The aim is to find the strain along [010] under uniaxial stress at which TaGa (Cmmm) has a mean nearest-neighbour distance of 2.794 Å, to within 0.002 Å. Each trial setting is calculated with MACE-MPA-0 using MACE 0.3.16. Runs are available at -3, -1.5, 0, +1.5 and +3 % and at no other settings.

The first run, at +3 %, gives 2.782 Å.
With the starting setting at the edge of what is available and its result below the target, the search can only proceed in one direction. It moves to +1.5 %, where the calculation returns 2.794 Å.
The result is close enough to the target of 2.794 Å, and no further runs are needed.